The question is at what pressure the band gap of Ba2ZrSnO6 (Fm-3m) equals 4.206 eV, give or take 0.030 eV. Each run is a PBEsol calculation in SIESTA 5.4.2. Keep in mind that runs are restricted to 0, 2, 4, 6 and 8 GPa.

At 0 GPa, the result is 3.943 eV.

Too low on the first run, at the edge of the range. Only one direction is left to search. With 2 GPa, the result is 4.086 eV.

Drawing a straight line through the last two results gives roughly 3.7 GPa. The nearest setting we can use is 4 GPa, and it gives 4.222 eV.

That is within the tolerance, so the search stops here.